### Adjusting the strain along [0001] under uniaxial stress to reach a target mean nearest-neighbour distance in SiGe2Sn (R3m)

We look for the strain along [0001] under uniaxial stress at which SiGe2Sn (R3m) has a mean nearest-neighbour distance of 2.4538 Å. A result within 0.0010 Å of this counts as a match. All runs use PET-MAD-S 1.6 in UPET. We cannot choose any setting we like here. The only ones we can run are -1.6, -0.8, 0, +0.8 and +1.6 %.

As a starting point we choose 0 %, and the calculation gives 2.4645 Å. At this point the result is too high. Here a basic fact helps us: stretching a crystal usually moves its atoms apart. Following it, we choose −1.6 % for the next run and obtain 2.4542 Å. With 2.4542 Å at −1.6 %, we have met the target of 2.4538 Å. The search took two runs.